## The transverse speed of sound of crystals that contain carbon: selection of a crystal with the wanted value

The search covers 11 crystals that contain carbon, with a target transverse speed of sound of 5.70 km/s and a tolerance of 0.10 km/s. Calculations are made with PET-OMAD-S in UPET, one candidate at a time.

The volume per atom of each candidate is known from earlier calculations and is listed below.

```
candidate,volume per atom (Å³)
ZrSiGeC (P3m1),18.13
Si5C (P3m1),16.51
Si7C3 (R3m),13.42
Zr3TaC4 (Pm-3m),12.17
Si8Sn3C (Cm),20.96
Ti3C2N (Immm),9.67
Ta2CS (R-3m),13.44
Ge4Sn2Pb3C (Imm2),27.35
TiTa2MoC2 (P3m1),13.00
HfTa2C3 (I4/mmm),11.31
Ti2CN (P4/mmm),9.55
```

Earlier results for crystals that contain carbon show that those with a larger volume per atom mostly have a lower transverse speed of sound. This is used to guide the choice of candidates. First, Si5C is calculated. Its transverse speed of sound is 4.77 km/s. The result is too low. Si7C3, whose volume per atom is smaller at 13.42 Å³, follows and gives 4.73 km/s. Contrary to the rule of thumb, Si7C3 lies further from the target, which shows that the volume per atom alone does not decide. The search goes on. Since the value is too low, Ti2CN is calculated next for its smaller volume per atom of 9.55 Å³. The result is 5.78 km/s. With 5.78 km/s, Ti2CN meets the target of 5.70 km/s. In all, three runs were made.